The task is to find, among 12 single layers, a crystal with an electron affinity of 4.90 eV, give or take 0.07 eV. We compute the candidates one by one with rev-vdW-DF2 in VASP. The relaxed structures come from PBEsol. Earlier calculations provide the following values of band gap for the candidates.

```
candidate    band gap (eV)
WMoTe4                1.19
InSb2Se4Br            1.21
TiSn2S6               0.55
ZnTe                  0.82
NbReMo2S8             1.19
ZrTiSnS6              0.74
PbP                   0.57
Hf2SnS6               1.06
CrPS4                 0.63
Bi2Sb2Te5S            0.64
GeP                   1.65
GeSb2Te2Se2           0.23
```

Earlier results show a trend for single layers. A larger band gap usually comes with a smaller electron affinity. We choose candidates with this in mind.

We start with TiSn2S6, which gives 5.97 eV. The value is above the target. We move to a larger band gap and try WMoTe4 (1.19 eV), which gives 3.82 eV. From the last two results, a straight line gives about 0.87 eV for the band gap. We take ZnTe (0.82 eV) and get 4.41 eV. A line through the last two points suggests a band gap of roughly 0.51 eV. Among those left, PbP is closest at 0.57 eV and gives 4.90 eV. This crystal fits, and the search is done after four runs.